## How the pressure controls the minimum direct gap of ZrO2 (fluorite)

In this exercise we ask at which pressure the minimum direct gap of ZrO2 (fluorite) reaches 3.777 eV, within 0.004 eV. We answer the question with PBE calculations in the unnamed code. For this task, the runs have been set up at 0, 2, 4 and 6 GPa and at no other settings.

The first calculation, at 0 GPa, yields 3.747 eV. Run one took an extreme setting and fell short. Settings on one side are all that is left. Trying 2 GPa gives 3.777 eV. Since the value now falls within the tolerance, no further runs are needed, and the search finishes after two runs.